# Biaxial strain in the (100) plane needed for the target volume per atom of ScAlN2 (P4/mmm)

Goal: the biaxial strain in the (100) plane at which the volume per atom of ScAlN2 (P4/mmm) reaches 10.43 Å³, within 0.04 Å³. Calculations with revPBE in ABINIT 10.8.3 answer this. The available settings are limited to -2.4, -1.2, 0, +1.2 and +2.4 %.

Starting at 0 % gives 10.25 Å³. It is known that stretching a crystal usually gives it more volume. With the value too low, the next setting is +2.4 %, and it gives 10.66 Å³. The last two runs, joined by a straight line, point to about +1.1 %. The nearest setting available is +1.2 %, which gives 10.45 Å³. The target, 10.43 Å³, is met within tolerance. Search complete.